### Adjusting biaxial strain in the (0001) plane to reach a chosen density for SiC (wurtzite)

Aim: find the biaxial strain in the (0001) plane at which SiC (wurtzite) has a density of 3.14 g/cm³, within 0.01 g/cm³. The runs use PBEsol in Quantum ESPRESSO 7.5. Runs can only be done at -1.5, -0.75, 0, +0.75 and +1.5 %. Nothing in between is available.

We begin at 0 %, which gives 3.22 g/cm³. +1.5 % was chosen next because stretching a crystal usually lowers its density and the last value was too high. It comes out at 3.14 g/cm³. Inside the tolerance, so no further runs are needed. Two runs in all.